At which pressure does the lattice parameter a of Ge2PbC (P3m1) reach 3.182 Å, within 0.003 Å? We answered this with calculations using LDA in GPAW 26.7.0. Calculations are available only at 0, 2, 4 and 6 GPa, so the answer is limited to these settings.

Starting at 0 GPa, we obtain 3.201 Å. Given that pressure usually shortens the lattice parameters, a value that is too high points toward 4 GPa, and the run there gave 3.162 Å.

By a linear estimate from the last two results the target lies near 1.9 GPa, so the next run was at 2 GPa, the closest available, giving 3.181 Å. That is close enough to the target, 3.182 Å, and the search stops here after three runs.